## A screen of sheets that contain germanium by band gap

The question here is which of 14 sheets that contain germanium reaches a band gap of 1.40 eV, within 0.10 eV. Candidates are calculated one after the other with optB88-vdW, using CP2K 2026.2.

For each candidate, the mean nearest-neighbour distance is already known from previous calculations. These values are listed below.

| candidate | form | mean nearest-neighbour distance (Å) |
|---|---|---|
| Ge2SeS | 2 layers | 2.51 |
| GeSnBi4Se8 | single layer | 2.87 |
| Tl2GePbTe2 | parallel, Te over Tl | 2.88 |
| GeSb2Te2S2 | 2 layers | 2.85 |
| GeBi2Te2Se2 | single layer | 2.98 |
| GeSnBi4S8 | single layer | 2.74 |
| GeBiSbTe4 | single layer | 3.05 |
| Ge5Pb3Se5S3 | single layer | 2.61 |
| Ge5Sn3Se5S3 | single layer | 2.59 |
| Hf2GeSnO6 | single layer | 2.07 |
| GeSe | single layer | 2.58 |
| GeSnS4 | single layer | 2.49 |
| GeSnBi4Te8 | single layer | 3.07 |
| Pt3Ge5Se5S3 | single layer | 2.49 |

Within sheets that contain germanium, previous results show an opposite trend between the two properties: as the mean nearest-neighbour distance increases, the band gap mostly decreases. The next candidate is chosen with this in mind.

1. For the first candidate, Tl2GePbTe2, the calculation gives 0.00 eV.
2. Too low, so the next choice is Ge2SeS, whose mean nearest-neighbour distance is smaller (2.51 Å). The result is 1.41 eV.

The search stops here, since this crystal is the one that was looked for.